Finding a crystal with a given longitudinal speed of sound among crystals that contain oxygen

Among 11 crystals that contain oxygen, we look for one with a longitudinal speed of sound of 7.4 km/s, within 0.1 km/s. The longitudinal speed of sound is calculated for one candidate at a time with PET-MAD-S 1.6 in UPET.

For each of the candidates, the volume per atom is known from previous calculations:

```
candidate                 volume per atom (Å³)
TiO2 (rutile)                           10.399
BPO4 (I-4)                              10.570
MgSnO3 (R-3)                            11.296
AgWO3 (cubic perovskite)                11.781
ZrAg2WO6 (R-3)                          12.324
BaMoGeO6 (P312)                         14.481
GeO2 (P3_121)                           13.685
Sr2VAlO6 (P4/mmm)                       11.006
Si2As2O (Cmc2_1)                        20.357
IrMoO5 (Amm2)                           12.929
MgIn2O4 (spinel)                        12.749
```

Among crystals that contain oxygen, a larger volume per atom has mostly gone together with a lower longitudinal speed of sound in earlier results, and the search makes use of this.

1. Starting with ZrAg2WO6, we find a longitudinal speed of sound of 5.8 km/s.
2. The last result lies below the target, which calls for a smaller volume per atom. The candidate TiO2, at 10.399 Å³, yields 9.4 km/s.
3. A straight line through the last two results puts the target at a volume per atom of about 11.468 Å³. Of the candidates left, MgSnO3 comes nearest (11.296 Å³), and it gives 7.0 km/s.
4. Joining the last two results with a straight line points to a volume per atom near 11.146 Å³. The closest remaining candidate is Sr2VAlO6, at 11.006 Å³, which yields 8.1 km/s.

That is where the search ends without a match. Judging by the results so far and the rule that guided the search, the crystal we are after should have a volume per atom between 11.006 Å³ and 11.296 Å³, yet none of the candidates not yet tried falls in that range. The closest result, 7.0 km/s, came from MgSnO3.